Matching a set effective hole mass within crystals that contain magnesium

The search covers 11 crystals that contain magnesium and seeks an effective hole mass of 0.541 mₑ, within 0.020 mₑ, using r2SCAN in VASP 6.6.1 for one candidate after another. The table below lists the band gap for each candidate, taken from earlier calculations.

| candidate | structure | band gap (eV) |
|---|---|---|
| LaMgAlO4 | I4mm | 3.18 |
| Mg2AlCuTe4 | I-42m | 1.95 |
| Mg3Zn2CdSe6 | P3m1 | 1.83 |
| LuMgNO | P4/mmm | 1.32 |
| Mg3Zn3TeS5 | P3m1 | 0.99 |
| MgPb2Te2Se | I4mm | 0.65 |
| MgZn7Se2S6 | P3m1 | 2.16 |
| MgCd4HgSe3S3 | Cm | 1.17 |
| Mg4SnSe3S2 | R-3m | 1.29 |
| Mg8Si3Ge | Pm-3m | 0.32 |
| MgZnCd2Te4 | Pm | 1.49 |

Among crystals that contain magnesium, a larger band gap mostly goes with a larger effective hole mass, according to earlier results. The search uses this to choose candidates.

1. The first result, for LaMgAlO4, is 2.000 mₑ.
2. Since the value lies above the target, the search picks MgPb2Te2Se, whose band gap of 0.65 eV is smaller. It gives 0.261 mₑ.
3. A straight line through the last two results puts the target at a band gap of about 1.06 eV. Among the remaining candidates, Mg3Zn3TeS5 comes nearest (0.99 eV) and gives 0.331 mₑ.
4. A linear estimate from the last two results places the target near a band gap of 2.01 eV. The closest candidate left is Mg2AlCuTe4, at 1.95 eV, which yields 0.562 mₑ.
5. A straight line through the last two results reaches the target at a band gap near 1.86 eV. Nearest among those left is Mg3Zn2CdSe6 (1.83 eV), with a result of 0.513 mₑ.

The search ends without a match. The results so far and the rule that guides the search place the wanted crystal at a band gap between 1.83 eV and 1.95 eV, but no untried candidate falls in that range. The closest result belongs to Mg2AlCuTe4, at 0.562 mₑ.